# Locating the pressure at which NbN (rock salt) reaches a target volume per atom

For NbN (rock salt), we search for the pressure that brings the volume per atom to 10.82 Å³ within 0.02 Å³. Each run is a PET-OMat-S calculation in UPET. For this question the available settings are 0, 2.5, 5, 7.5 and 10 GPa. Intermediate values cannot be run.

At 0 GPa, the first calculation gives 11.05 Å³.

The result so far is too high, and pressure lowers the volume per atom. On that basis the search continues with 2.5 GPa, which returns 10.95 Å³.

A straight line through the last two runs reaches the target at about 5.7 GPa. The nearest available setting is 5 GPa, which gives 10.86 Å³.

Still short of the target, though the direction is right. A run at 7.5 GPa gives 10.77 Å³.

Between the neighbouring settings 5 GPa and 7.5 GPa the result crosses the target of 10.82 Å³, but neither run is within the tolerance. We therefore report the closer one, 5 GPa, with 10.86 Å³. A straight line through the two results suggests the target lies at about 6.1 GPa.